Selecting a candidate by elastic constant C12 from crystals of space group Fm-3m that contain lithium

This memo reports a search among 12 crystals of space group Fm-3m that contain lithium for one with an elastic constant C12 of 9 GPa, to within 2 GPa. Candidates are calculated one after another with MACE-MPA-0 using MACE. Known values of the mean nearest-neighbour distance, from earlier calculations, are as follows.

```
candidate	mean nearest-neighbour distance (Å)
CaLi6Cl8	2.635
Li6HgCl8	2.629
Li6CdCl8	2.616
Li6MnCl8	2.566
Li3Zn	2.787
Li6ZnCl8	2.541
Li6NiCl8	2.507
NaLi3	3.151
Li3Ga	2.764
Ca2LiReO6	2.067
Li6MgCl8	2.555
LiOsPb2O6	2.112
```

For crystals of space group Fm-3m that contain lithium, earlier results link a larger mean nearest-neighbour distance to a lower elastic constant C12 in most cases. The choice of candidates follows that trend.

A first calculation for Li6MnCl8 returns 24 GPa.

Next, Li3Ga, picked for its larger mean nearest-neighbour distance of 2.764 Å because the last value was too high. It returns 19 GPa.

With the result too high, the search moves to Li3Zn, whose mean nearest-neighbour distance is 2.787 Å, a larger value. It yields 18 GPa.

That is too high, so a crystal with a larger mean nearest-neighbour distance is next: NaLi3, with a mean nearest-neighbour distance of 3.151 Å. It gives 10 GPa.

This is the crystal the search was looking for, so it ends here.